A crystal with an elastic constant C12 of 61.6 GPa, within a tolerance of 7.0 GPa, is sought among 14 crystals of three elements. Calculations are performed one crystal at a time, with PET-OMAD-S in UPET.

The mean nearest-neighbour distance of each candidate is known from earlier calculations and is listed below.

```
candidate           mean nearest-neighbour distance (Å)
ZnAl2Se4 (I-4)                                     2.41
Y3Si2Br (P-3m1)                                    2.85
InAuPd2 (P-3m1)                                    2.74
Zr4AlIn (P-6m2)                                    2.87
Zr2TiC3 (I4/mmm)                                   2.21
Ga2InP3 (I-4m2)                                    2.39
PbAs2O6 (P-31m)                                    1.95
Cd2HgTe3 (P3m1)                                    2.81
ScB3N4 (P-43m)                                     1.69
Rb2Mg5Sn3 (I4/mmm)                                 3.10
LiInO2 (I4_1/amd)                                  2.17
Sr2NCl (R-3m)                                      2.72
HfSi5N8 (F-43m)                                    1.86
AlIn5N6 (P3m1)                                     2.09
```

In earlier results for crystals of three elements, the mean nearest-neighbour distance and the elastic constant C12 mostly move in opposite directions: a larger mean nearest-neighbour distance goes with a lower elastic constant C12. This trend is used in selecting the next candidate.

1. A first calculation for HfSi5N8 gave an elastic constant C12 of 234.2 GPa.
2. Since the value was above the target, Zr4AlIn was tried next, with a larger mean nearest-neighbour distance of 2.87 Å. The result was 92.9 GPa.
3. A linear estimate from the last two points places the target near a mean nearest-neighbour distance of 3.09 Å. The closest remaining candidate is Rb2Mg5Sn3, at 3.10 Å, which yielded -1.0 GPa.

The search was ended without a match. On the basis of the results so far and the rule that guided the search, the wanted crystal is expected to have a mean nearest-neighbour distance between 2.87 Å and 3.10 Å, but none of the untried candidates falls in that range. The closest result was obtained for Zr4AlIn, at 92.9 GPa.